The biaxial strain in the (100) plane at which the density of SiGe4 (C2/m) equals 4.63 g/cm³ within 0.01 g/cm³ is sought. Calculations are carried out with PET-OMat-S in UPET. The available settings are limited to -1.6, -0.8, 0, +0.8 and +1.6 %, and no runs are possible at other values.

The initial setting is 0 %, for which the calculation gives 4.58 g/cm³. The value obtained so far is too low. Since stretching a crystal usually lowers its density, the next run is made with -0.8 %, which gives 4.64 g/cm³.

The search therefore ends, the target of 4.63 g/cm³ having been reached within the tolerance after two runs. An exact value of 4.63 g/cm³ is expected at roughly -0.667 %, as estimated by interpolation between runs.